This search covers 12 crystals that contain antimony. The target is a Debye temperature of 470.7 K, within 20.0 K, and each candidate gets its own r2SCAN run in the unnamed code. The table lists the mean nearest-neighbour distance of each candidate from earlier calculations.

```
candidate    structure  mean nearest-neighbour distance (Å)
Na2SrCdSb2      Pmc2_1                                3.095
Ga2InSbAs2        P3m1                                2.537
Mg2Sb3AsO12       Cmm2                                1.933
Mg2Bi3SbO12       Cmm2                                2.043
Ga3InSb2As2       Fmm2                                2.550
K2GeSnSb2         P3m1                                3.063
Y2BiSb          P4/mmm                                3.132
AlGa2In3Sb6       C222                                2.718
Al2Ga2Sb2PN         P2                                2.220
Al2In2SbAs3         Pm                                2.526
Mg2TaSb3O12       Cmm2                                1.987
In2CuSbSe2       I-4m2                                2.585
```

Among crystals that contain antimony, mean nearest-neighbour distance and Debye temperature mostly move in opposite directions: a larger mean nearest-neighbour distance tends to mean a lower Debye temperature. This guides our choice.

We start with Mg2Sb3AsO12, which gives 658.8 K.

The value is above the target. We move to a larger mean nearest-neighbour distance and try Al2In2SbAs3 (2.526 Å), which gives 290.2 K.

A line through the last two points suggests a mean nearest-neighbour distance of roughly 2.236 Å. Among those left, Al2Ga2Sb2PN is closest at 2.220 Å and gives 327.2 K.

The value is below the target. We move to a smaller mean nearest-neighbour distance and try Mg2TaSb3O12 (1.987 Å), which gives 595.7 K.

The linear estimate is a mean nearest-neighbour distance of about 2.095 Å. The closest remaining candidate is Mg2Bi3SbO12, at 2.043 Å, which gives 465.0 K.

That is the crystal we were after. The search ends.